For MoO3 (single layer), we look for the biaxial strain in its plane that brings the film height to 6.226 Å, within 0.006 Å. Each setting is calculated with PET-MAD-S 1.6, using UPET 0.3.1. Possible runs are restricted to the settings 0, +0.5, +1 and +2 %.

Starting at 0 %, the value comes out as 6.277 Å.

Next run: +0.5 %, which gives 6.246 Å. It was chosen because the first run used a setting at one end of the range and gave too high a value, so all remaining candidates lie on one side.

A linear estimate through the two latest runs points to about +0.82 %. Taking the nearest setting, +1 %, we obtain 6.214 Å.

The best that the available settings offer is +1 %, with 6.214 Å, and that is still outside the tolerance. The target 6.226 Å lies between the results for the neighbouring settings +0.5 % and +1 %. A straight line through those two results crosses the target at about +0.81 %.